Crystals of three elements: selection by density

Task: find which of 14 crystals of three elements has a density of 6.442 g/cm³, within 0.100 g/cm³. The density is calculated for one candidate at a time with PBE+D3(BJ) in VASP.

The known mean atomic mass of each candidate is listed below.

```
candidate	structure	mean atomic mass (u)
SbIF4	P4/nmm	54
Nb3Se5S	Cm	78
NbMoO4	Cm	42
Ti2CO2	I-4m2	28
SnSeS	P2_1/m	77
GaInSe2	P-3m1	86
SrPbO3	P6_3mc	69
ZrHfCl6	P-31m	60
ZrHf2S6	C2/m	71
NbSbSe4	P-6m2	88
W2SeS3	P-3m1	90
VCrS4	P-6m2	39
Hf2VS6	P-3m1	67
Bi3SbS6	R3m	94
```

The choice of candidates follows a trend seen earlier for crystals of three elements. Where the mean atomic mass is higher, the density is mostly higher as well.

First candidate: Ti2CO2. Calculated density: 3.698 g/cm³.

Below target. The next candidate, ZrHf2S6, has a higher mean atomic mass of 71 u and returns 5.471 g/cm³.

The result is too low. NbSbSe4, with a higher mean atomic mass (88 u), follows and gives 6.428 g/cm³.

This crystal meets the target, and no further candidates need to be checked.